Which of 11 crystals that contain platinum has a maximum atomic spin moment of 1.328 μB, within 0.070 μB? The maximum atomic spin moment is calculated with PBE in VASP 6.6.1, one candidate at a time. Each candidate's mean nearest-neighbour distance, taken from earlier calculations, is listed below.

| candidate | structure | mean nearest-neighbour distance (Å) |
|---|---|---|
| Fe5Pt2Ru | Cmmm | 2.63 |
| MnCoPdPt | P4mm | 2.55 |
| MnFeNi3PdPt2 | Amm2 | 2.59 |
| CoNi2Pt | R-3m | 2.50 |
| Fe6Pd5Pt | P4/mmm | 2.69 |
| Fe3Ni4Pd2Pt3 | Pmm2 | 2.58 |
| FePtB2 | Amm2 | 2.03 |
| MnPdPtRu | Pmmm | 2.72 |
| Mn3Fe3Pt2 | P-4m2 | 2.64 |
| FeNi2Pt | Pmmm | 2.54 |
| MnFePdPt | P4mm | 2.66 |

For crystals that contain platinum, earlier results link a larger mean nearest-neighbour distance mostly to a larger maximum atomic spin moment. The next candidate is picked accordingly.

Mn3Fe3Pt2 comes first and yields 3.304 μB. Above the target, so a smaller mean nearest-neighbour distance is needed: FePtB2, at 2.03 Å, gives 1.359 μB. The result meets 1.328 μB within the tolerance, and this crystal is the one looked for.